The task is to find, among 10 crystals of space group Pmm2 that contain gold, a crystal with a density of states near the Fermi level of 0.87 states/eV per atom, within 0.03 states/eV per atom. We calculate the density of states near the Fermi level for one candidate after another, with PBE in the unnamed plane-wave code. Earlier calculations provide the volume per atom of every candidate, which we collect here.

```json
[
  {"candidate": "NiCuAuPt", "volume per atom (Å³)": 14.191},
  {"candidate": "CoCuAuPt", "volume per atom (Å³)": 14.299},
  {"candidate": "MnCuAuPt", "volume per atom (Å³)": 14.996},
  {"candidate": "FeCuAuPt", "volume per atom (Å³)": 14.547},
  {"candidate": "LiZrNbAu", "volume per atom (Å³)": 17.987},
  {"candidate": "In3Cu2Au2Sn", "volume per atom (Å³)": 20.297},
  {"candidate": "CuAu5Sn2", "volume per atom (Å³)": 19.350},
  {"candidate": "In2CuAg4Au", "volume per atom (Å³)": 18.277},
  {"candidate": "Ag5AuSn2", "volume per atom (Å³)": 19.448},
  {"candidate": "CuAuPtRu", "volume per atom (Å³)": 14.991}
]
```

For crystals of space group Pmm2 that contain gold, earlier results suggest a simple trend: the volume per atom and the density of states near the Fermi level tend to move in opposite directions, so a larger volume per atom mostly means a lower density of states near the Fermi level. We let this trend guide the search. The first candidate is CuAuPtRu, and its density of states near the Fermi level comes out as 1.09 states/eV per atom. That lies above the target, so we look for a larger volume per atom. The choice is LiZrNbAu, whose volume per atom is 17.987 Å³, and the result is 0.86 states/eV per atom. That matches the target of 0.87 states/eV per atom, so this is the crystal we wanted, and the search is complete after two runs.